Among 11 crystals of space group P2_1/c, we seek one with an effective electron mass of 2.089 mₑ ± 0.100 mₑ, computing candidates in turn with rVV10 using VASP. From earlier calculations, the candidates have the following band gaps:

```json
[
  {"candidate": "H3CCl", "band gap (eV)": 5.13},
  {"candidate": "H3CBr", "band gap (eV)": 4.03},
  {"candidate": "HC5SIO", "band gap (eV)": 0.84},
  {"candidate": "H11C19", "band gap (eV)": 1.22},
  {"candidate": "H3CF", "band gap (eV)": 6.66},
  {"candidate": "C5F4", "band gap (eV)": 2.90},
  {"candidate": "H9C12S2NO", "band gap (eV)": 2.44},
  {"candidate": "CdH6C2", "band gap (eV)": 3.44},
  {"candidate": "H3C8NOF2", "band gap (eV)": 0.91},
  {"candidate": "MgH6C2", "band gap (eV)": 3.37},
  {"candidate": "HgH6C2", "band gap (eV)": 3.88}
]
```

Guided by earlier results, in which crystals of space group P2_1/c with a larger band gap mostly show a smaller effective electron mass, the search proceeds accordingly.

For C5F4, the first candidate, the effective electron mass is 6.634 mₑ. The value is too high. H3CF, with a larger band gap (6.66 eV), gives 1.069 mₑ. This is too low, so a crystal with a smaller band gap follows: H3CCl (5.13 eV), giving 2.137 mₑ. This crystal is the one sought, and the search ends.